This search looks for a formation energy of −1.896 eV/atom, within 0.080 eV/atom, among 13 crystals of space group F-43m. Each candidate is calculated in turn, using PBE in the unnamed plane-wave code. Earlier calculations give the mean nearest-neighbour distance of every candidate. The values are listed below.

```
candidate	mean nearest-neighbour distance (Å)
LiZr4CuS8	2.41
Ti2CoSi	2.61
CaLaAgTeO6	2.17
KNaTaAsO6	2.05
HfSiO4	1.68
NiCu2Sn	2.63
InNiCu2	2.62
Cr4AlCuTe8	2.66
Ta4InTe4Se4	2.63
LiTi4CuS8	2.34
SrLaCuTeO6	2.17
BaLiTiH6	2.01
LiHf4CuS8	2.40
```

Among crystals of space group F-43m, a larger mean nearest-neighbour distance mostly goes with a higher formation energy. Earlier results show this, and the search uses it.

1. First candidate: LiZr4CuS8. Result: −1.466 eV/atom.
2. Too high. We pick a candidate with a smaller mean nearest-neighbour distance, LiTi4CuS8 (2.34 Å). The result is −1.276 eV/atom.
3. Against the rule of thumb, LiTi4CuS8 moved away from the target. Other factors than mean nearest-neighbour distance matter too. We go on. Since the value is too high, we choose CaLaAgTeO6, with a smaller mean nearest-neighbour distance of 2.17 Å, and obtain −1.659 eV/atom.
4. The last two results give a linear estimate: a mean nearest-neighbour distance of about 2.06 Å. Of the candidates left, KNaTaAsO6 is closest, at 2.05 Å. It gives −1.943 eV/atom.

This is the crystal the search looked for.